The aim is to find which of 14 crystals of the NiAs type has a volume per atom of 21.721 Å³, within 0.700 Å³. The volume per atom is calculated for one candidate at a time with WC in Quantum ESPRESSO. Known values of mean atomic mass for all candidates are listed here.

| candidate | mean atomic mass (u) |
|---|---|
| NbTe | 110.3 |
| MgSe | 51.6 |
| AuSn | 157.8 |
| PdPb | 156.8 |
| PtB | 102.9 |
| PbTe | 167.4 |
| IrPb | 199.7 |
| PtBi | 202.0 |
| PtSn | 156.9 |
| CoSi | 43.5 |
| RhB | 56.9 |
| CdAu | 154.7 |
| PbSe | 143.1 |
| BAs | 42.9 |

Among crystals of the NiAs type, a higher mean atomic mass has mostly gone with a larger volume per atom in earlier results. The choice of candidates follows this trend.

Starting with AuSn, the result is 22.608 Å³.

To bring the value down, CdAu is calculated next, with a lower mean atomic mass of 154.7 u. It yields 21.615 Å³.

This is within the tolerance. The search ends after two runs with this crystal.